Among 14 crystals of two elements, which one has a minimum direct gap of 1.40 eV, within 0.20 eV? Calculations with HSEsol in the unnamed code check one candidate at a time. The geometries used here were relaxed with another method, PBEsol. The mean atomic mass of each candidate is already known:

```
candidate,mean atomic mass (u)
Si3Ge (R3m),39.2
Si5Ge7 (C2),54.1
GeO2 (rutile),34.9
Si5Sn7 (C2),80.9
Li2O (Pn-3m),10.0
Rh3O4 (Fd-3m),53.2
Si2Ge3 (R3m),54.8
Zn3P2 (P4_2/nmc),51.6
SnO2 (rutile),50.2
Si3As4 (P31c),54.8
Si3N4 (P31c),20.0
TiO2 (P2_1/c),26.6
Si3P4 (P31c),29.7
TiO2 (rutile),26.6
```

Earlier results for crystals of two elements help here. In these, the minimum direct gap is mostly smaller when the mean atomic mass is higher.

The first candidate is GeO2. Its minimum direct gap comes out as 3.46 eV.

That is too high. So a crystal with a higher mean atomic mass is next: Si2Ge3, with 54.8 u. It gives 1.39 eV.

This crystal fits. The search stops here.